# Solution: picking one of the crystals that contain magnesium with a set longitudinal speed of sound

Problem: which of 16 crystals that contain magnesium has a longitudinal speed of sound of 3.525 km/s, within 0.100 km/s? The longitudinal speed of sound is calculated with MACE-MPA-0 in MACE, one candidate at a time. For each candidate, earlier calculations provide the mean nearest-neighbour distance:

```
candidate	structure	mean nearest-neighbour distance (Å)
Li4Mg4As3P	P-43m	2.645
MgZn3Cd2O6	P31m	2.022
MgFeS2O8	C2/m	1.576
MgAl2Ga	I-4m2	2.930
Mg2ZnGeO4	P2/m	2.147
MgZn2CdTe4	Cm	2.732
MgZnCd2Se4	I-4	2.562
MgZn2CuO4	Cm	1.979
MgZn5TeS5	P3m1	2.398
Mg2Cd2TeS3	P3m1	2.547
Mg4CdTe5	R3m	2.815
MgSc2HfO6	R3	2.061
MgSe	wurtzite	2.599
MgTi4CdO8	F-43m	2.041
Mg3Cd5O8	P3m1	2.090
MgCu3O4	P3m1	1.961
```

Since earlier results for crystals that contain magnesium mostly pair a larger mean nearest-neighbour distance with a lower longitudinal speed of sound, this trend directs the search. First comes MgZn3Cd2O6. Its longitudinal speed of sound is 5.184 km/s. Above the target: a larger mean nearest-neighbour distance is needed, and MgSe, at 2.599 Å, gives 4.761 km/s. To bring the value down, Mg4CdTe5 is taken next, since its mean nearest-neighbour distance is larger (2.815 Å). The result is 3.503 km/s. Match found. The search is complete after three runs.